**Minimum optical phonon frequency of TiAl (P4/mmm) as a function of pressure**

The target is a minimum optical phonon frequency of 299.6 cm⁻¹ for TiAl (P4/mmm), within 2.0 cm⁻¹. To find the pressure that gives it, runs with PET-OMat-S in UPET 0.3.1 were made. Only the following settings are available for the runs: 0, 2, 4, 6 and 8 GPa.

A first run at 2 GPa results in 267.7 cm⁻¹. This is below the target, and one run does not show which way to go, so a second run is made at 4 GPa. It gives 272.5 cm⁻¹. Still short of the target after a step in the right direction, the search moves on to 6 GPa, which gives 290.5 cm⁻¹. The last step went the right way but not far enough, so the next run is at 8 GPa, further on. It gives 300.7 cm⁻¹. Since the result falls within the tolerance of the target, the search ends.